We ask which of 10 crystals that contain aluminium has a Grüneisen parameter of 1.974, within 0.060. We compute the Grüneisen parameter for one candidate at a time with PBEsol in VASP. Previous calculations provide the bulk modulus for all candidates. The table below collects them.

```
candidate   structure  bulk modulus (GPa)
Al3Ru4Si        Im-3m               238.4
Al2InAs3         P3m1                66.0
YAlN2            P3m1               139.9
AlAgS2          I-42d                74.6
Al3PtRhIr        P4mm               219.2
Al3GaO6            R3               236.9
HfAl3B8        P6/mmm               210.0
AlIn2Sb2As      I-4m2                49.9
AlNiCu2         F-43m               166.9
AlN          P4_2/mnm               190.3
```

The choice of candidates follows a trend in earlier results for crystals that contain aluminium. There, a higher bulk modulus mostly comes with a larger Grüneisen parameter.

We compute Al3GaO6 first and obtain 1.341. The result undershoots. A higher bulk modulus should help, so we take Al3Ru4Si (238.4 GPa). It returns 1.974. This crystal is therefore the one sought, and the search ends.